Here we search for the biaxial strain in the (0001) plane that gives ZnSiN2 (R3m) a band gap of 2.60 eV, within 0.01 eV, using PBE0@PBE in GPAW 26.7.0. The structures themselves were relaxed with PBE, not with the method used for the values. Keep in mind that runs can be done at 0, +0.5, +1 and +1.5 % and nowhere in between.

We start at 0 % and get 2.75 eV. The first result, taken at an end of the range, was too high. That leaves settings on one side only, so we go on with +0.5 %, which yields 2.70 eV.

A straight line through the last two runs reaches the target at about +1.50 %. The nearest available setting is +1.5 %, which gives 2.59 eV. This meets the target within the tolerance, and the search ends.

The following table summarises each run in the order of calculation.

\begin{tabular}{lr}
\hline
strain (\%) & band gap (eV) \\
\hline
0 & 2.75 \\
0.5 & 2.70 \\
1.5 & 2.59 \\
\hline
\end{tabular}